This memo describes a search for the thickness of a film with (0001) faces at which SiO2 (P3_221) has an electron affinity of 4.58 eV, within 0.01 eV. Each run is a calculation with PBEsol in VASP. Only the settings 5.4, 9.1, 12.7 and 16.3 Å can be used for the calculations.

A first run at 9.1 Å gives 4.69 eV. This is too high, and one run alone does not show which way to go, so a second run is made at 16.3 Å. It gives 4.59 eV. With this result inside the tolerance, the search for 4.58 eV is complete after two runs.